# Tuning the volume per atom of AlGaIn2S6 (P-6m2) through the pressure

For AlGaIn2S6 (P-6m2), the pressure is to be found at which the volume per atom comes to 20.425 Å³, with a tolerance of 0.030 Å³. The runs are done with PBEsol in VASP. Only the settings 0, 1, 2 and 3 GPa can be used for the runs.

The search is started at 2 GPa, where 20.180 Å³ results.
It is known that pressure lowers the volume per atom. With the current value too low, the search was therefore moved to 1 GPa, which gave 20.407 Å³.
This result is accepted, as it falls within the tolerance of the target. The search required two runs.